We calculate the phonon-limited resistivity at 300 K of 11 crystals that contain phosphorus one by one with r2SCAN in the unnamed plane-wave code until one reaches 34.9 μΩ cm within 2.0 μΩ cm. Previous calculations already determine the Drude plasma energy for every candidate, which the table summarises.

| candidate | Drude plasma energy (eV) |
|---|---|
| Rh2P (antifluorite) | 6.824 |
| TaP (NiAs type) | 3.533 |
| Ta2P3 (P-6m2) | 3.172 |
| W2P3 (P-6m2) | 3.070 |
| WP (NiAs type) | 6.087 |
| Co2P (antifluorite) | 5.982 |
| Mo2P3 (P-6m2) | 2.700 |
| WP (WC type) | 6.007 |
| InP (rock salt) | 6.217 |
| SnP (rock salt) | 8.796 |
| Mo2SiP (P-6m2) | 4.439 |

Earlier results for crystals that contain phosphorus show that those with a higher Drude plasma energy mostly have a lower phonon-limited resistivity at 300 K. This guides the choice of candidates.

The first candidate is Co2P, and its phonon-limited resistivity at 300 K comes out as 4.6 μΩ cm.

We continue with TaP, whose Drude plasma energy is lower at 3.533 eV, because the last result is too low. This yields 33.9 μΩ cm.

This crystal is the one the search looks for, so it ends here.